# Tuning the minimum direct gap of AlAs (wurtzite) by biaxial strain in the (10-10) plane

We ask at which biaxial strain in the (10-10) plane the minimum direct gap of AlAs (wurtzite) reaches 2.23 eV, within 0.03 eV. HSE06@PBE calculations in GPAW answer this. The structures come from an earlier relaxation with PBEsol. Calculations are available only at 0, +1.2, +2.4 and +3.6 %.

The first run, at 0 %, gives 2.49 eV.
The search began at an end of the available settings. That result exceeds the target. The next candidate is +2.4 %, on the only side left. It yields 2.25 eV.
The result lies within the tolerance. The search ends after two runs.